### Finding the biaxial strain in the (001) plane that gives WO3 (P-42_1m) the wanted volume per atom

This entry tracks the search for the biaxial strain in the (001) plane that brings the volume per atom of WO3 (P-42_1m) to 14.24 Å³, within 0.01 Å³, using PBE calculations in GPAW. Keep in mind that results exist only at -1.5, -0.75, 0, +0.75 and +1.5 %.

We start at 0 %, which gives 14.30 Å³. The value so far is too high. Since stretching a crystal usually gives it more volume, the next setting to try is -1.5 %, which gives 14.17 Å³. The last two points, joined by a straight line, hit the target at about -0.69 %. At -0.75 %, the nearest setting on offer, the result is 14.24 Å³. This lands within the tolerance around the target of 14.24 Å³, so no further runs are needed.

For reference, this is the full set of runs, in the order in which we made them.

| strain (%) | volume per atom (Å³) |
|---|---|
| 0 | 14.30 |
| -1.5 | 14.17 |
| -0.75 | 14.24 |